# Matching a desired minimum direct gap within a set of crystals of space group Pnma

We look for a crystal among 11 crystals of space group Pnma whose minimum direct gap is 3.802 eV, to within 0.200 eV. Each candidate is calculated in turn with PBE0@PBE, using GPAW 26.7.0. The crystal structures used here had been relaxed beforehand with PBE. For all candidates, the mean atomic mass is known in advance. The values are as follows.

| candidate | mean atomic mass (u) |
|---|---|
| SrCO3 | 29.53 |
| Sr2WO5 | 54.88 |
| BaI2 | 130.38 |
| CaH2 | 14.03 |
| GeF2 | 36.88 |
| PbF2 | 81.73 |
| CaCO3 | 20.02 |
| SrSnO3 | 50.87 |
| CdSnO3 | 55.82 |
| KClO4 | 23.09 |
| Li2HIO | 31.56 |

Among crystals of space group Pnma, a higher mean atomic mass has mostly gone together with a smaller minimum direct gap in earlier results. The search uses this as a guide. A first calculation, for CdSnO3, yields 2.853 eV. That is below the target, so we choose GeF2, whose mean atomic mass of 36.88 u is lower. It gives 6.187 eV. Following a straight line through the last two results, the target should lie near a mean atomic mass of 50.43 u. The closest remaining candidate, SrSnO3 at 50.87 u, gives 3.817 eV. It matches the target of 3.802 eV within the tolerance, and the search stops after three runs.